The question is at what pressure the mean nearest-neighbour distance of Fe2Ni (I4/mmm) equals 2.431 Å, give or take 0.001 Å. Each run is a WC calculation in SIESTA. Calculations can be done at 0, 1.5, 3 and 4.5 GPa and at no other setting.

We start at 0 GPa and get 2.454 Å.

We are too high at the moment. Since pressure usually brings the atoms closer together, 1.5 GPa is the sensible next step. It comes out at 2.447 Å.

The linear estimate from the last two runs is about 4.9 GPa. The closest available setting is 4.5 GPa, and it gives 2.431 Å.

That is within the tolerance, so the search stops here.